**Finding the pressure at which Hf3TiO8 (P2/m) reaches a wanted lattice parameter a**

At which pressure does the lattice parameter a of Hf3TiO8 (P2/m) reach 4.747 Å, within 0.003 Å? We answer this with PBE calculations in CP2K. Runs can be performed at 0, 1.5, 3 and 6 GPa, but not at any intermediate setting.

We start at 0 GPa, which gives 4.775 Å. Given that pressure usually shortens the lattice parameters, we step from a result that is too high to 1.5 GPa. There we find 4.762 Å. Drawing a straight line through the latest two points puts the target near 3.2 GPa. At 3 GPa, the closest setting, the result is 4.748 Å. The result falls within the tolerance, and no further runs are needed.